At which biaxial strain in the (0001) plane does the Fermi velocity of CrAgTeSe (R3m) reach 3.718 ×10⁵ m/s, within 0.020 ×10⁵ m/s? We answer this with PBEsol calculations in SIESTA. The accessible settings are restricted to -3, -1.5, 0 and +1.5 %.

At +1.5 %, the initial calculation yields 3.339 ×10⁵ m/s. The first run used a setting at one end of the available range and gave a value below the target, so only settings on one side remain. The next run, at -1.5 %, gives 3.716 ×10⁵ m/s. No further adjustment is required, as this result meets the tolerance.